Screening films that contain aluminium for a target electron affinity

The question here is which of 14 films that contain aluminium has an electron affinity of 3.992 eV, within 0.050 eV. The electron affinity is calculated for one candidate at a time with HSE06@PBE in GPAW. Before these calculations, the crystal structures had been relaxed with a different method, r2SCAN.

As a starting point, the workflow draws on earlier calculations of the band gap, listed here for every candidate.

| candidate | crystal structure | film | band gap (eV) |
|---|---|---|---|
| GaAlN2(010) | Cm | 6.3 Å | 3.57 |
| AlGa4P5(100) | Imm2 | 7.8 Å | 2.01 |
| Al4SbAs3(010) | Cm | 10.3 Å | 1.32 |
| AlB2N3(010) | Cc | 12.1 Å | 3.81 |
| Al6SbAs3P2(010) | Cm | 12.1 Å | 2.06 |
| AlBN2(11-20) | R3m | 4.3 Å | 2.46 |
| AlAs(110) | zinc blende | 16.1 Å | 1.70 |
| Al2InAs3(11-20) | P3m1 | 4.1 Å | 2.55 |
| AlGa5N6(10-10) | P31m | 14.3 Å | 3.35 |
| AlIn2As3(100) | I-4m2 | 4.2 Å | 2.23 |
| AlSb(110) | – | 9 Å, Sb at the surface | 1.38 |
| Al2GaAs2P(010) | Imm2 | 17.8 Å | 1.68 |
| AlGa3As3P(010) | Cm | 9.9 Å | 1.45 |
| YAl2N3(100) | P2_1/m | 11.1 Å | 0.73 |

For films that contain aluminium, a larger band gap has mostly been found together with a smaller electron affinity in earlier results. The search uses this to decide which candidate to calculate next.

The search starts with AlIn2As3(100), and the calculation gives 3.327 eV. This is too low, so the next candidate should have a smaller band gap. The choice is Al4SbAs3(010), whose band gap is 1.32 eV, and it gives 4.212 eV. A straight line through the last two results puts the target at a band gap of about 1.55 eV. Of the remaining candidates, AlGa3As3P(010) comes closest with 1.45 eV, and it gives 4.060 eV. Since the result lies above the target, a crystal with a larger band gap is taken next: Al2GaAs2P(010), at 1.68 eV, which gives 3.975 eV. Since the result lies within the tolerance around the target of 3.992 eV, this crystal is the one sought, and the search is complete.